**Solving for biaxial strain in the (111) plane at a prescribed density of TiZnIr2 (Heusler)**

For TiZnIr2 (Heusler), which biaxial strain in the (111) plane gives a density of 14.81 g/cm³ within 0.02 g/cm³? Calculations with PBE in the unnamed code decide. Only the settings -2.4, -1.6, -0.8 and 0 % are available for calculation.

At 0 %, the first run gives 14.37 g/cm³. The value is too low. Given that stretching a crystal usually lowers its density, the appropriate next setting is -1.6 %. The run with -1.6 % gives 14.67 g/cm³. Estimate (straight line, last two runs): -2.35 %. Available setting closest to it: -2.4 %, with 14.81 g/cm³. The target is 14.81 g/cm³, and this result is within the tolerance. Total: three runs.